Selecting a crystal by its band gap from among crystals of 5 elements

Which of 9 crystals of 5 elements has a band gap of 1.10 eV, within 0.20 eV? The band gap is calculated for one candidate at a time, with LDA in VASP.

Earlier calculations give the formation energy for each candidate, as shown below.

```
candidate      structure  formation energy (eV/atom)
BaSrZrHfO6          Pmmm                       −3.73
Sc4ZrHfSi2O14         Cm                       −3.65
Sr2ZrHfS4O2         C2/m                       −2.53
KZnCO3F            P-6m2                       −1.95
Si3GeSn3Pb2C3         Cm                        0.57
ZrHfTi2Si2Ge2         Pm                       −0.82
Cs8Mg4Sb3AsI4         P1                       −0.93
MgSc2ZnAl2O8        Imm2                       −3.31
Ba6Na2BiAsO12        R-3                       −2.48
```

Earlier results for crystals of 5 elements show that those with a higher formation energy mostly have a smaller band gap. This guides the choice of the next candidate.

Starting with BaSrZrHfO6, the band gap is found to be 3.33 eV.

Too high. We move to a higher formation energy and take KZnCO3F, whose formation energy is −1.95 eV/atom. The result is 1.45 eV.

The value is above the target, which points to a higher formation energy. Accordingly, Cs8Mg4Sb3AsI4 (formation energy −0.93 eV/atom) is calculated and gives 1.04 eV.

This agrees with the target of 1.10 eV within the tolerance, which identifies the crystal sought after three runs.